Locating the strain along [0001] under uniaxial stress at which CuI (wurtzite) reaches a target volume per atom

Using VASP 6.6.1 with PBE, we locate the strain along [0001] under uniaxial stress at which CuI (wurtzite) reaches a volume per atom of 28.321 Å³ to within 0.020 Å³. The available settings are limited to -0.8, 0, +0.8 and +1.6 %.

A first run at 0 % gives a value of 28.100 Å³. We know that stretching a crystal usually gives it more volume. As the present value is too low, the search continues with +0.8 % and obtains 28.208 Å³. A straight line through the last two runs reaches the target at about +1.64 %. The nearest available setting is +1.6 %, which gives 28.317 Å³. This satisfies the tolerance, and the search concludes.

The table that follows gives each run described above, in chronological order.

```json
[
  {"strain (%)": 0, "volume per atom (Å³)": 28.100},
  {"strain (%)": 0.8, "volume per atom (Å³)": 28.208},
  {"strain (%)": 1.6, "volume per atom (Å³)": 28.317}
]
```